### Finding the strain along [001] under uniaxial stress that gives Th2CeO6 (Immm) a set mean nearest-neighbour distance

For Th2CeO6 (Immm), we search for the strain along [001] under uniaxial stress that brings the mean nearest-neighbour distance to 2.3734 Å. A result within 0.0010 Å counts as a match. The method is r2SCAN+D4, and the program is the unnamed code. Only the following settings are possible for the runs: -1.6, -0.8, 0, +0.8 and +1.6 %.

We start at 0 %. The result is 2.3800 Å.

The value so far is too high. We know that stretching a crystal usually moves its atoms apart. So the next run used -0.8 %. It gave 2.3728 Å.

This is within the tolerance, and the search is finished.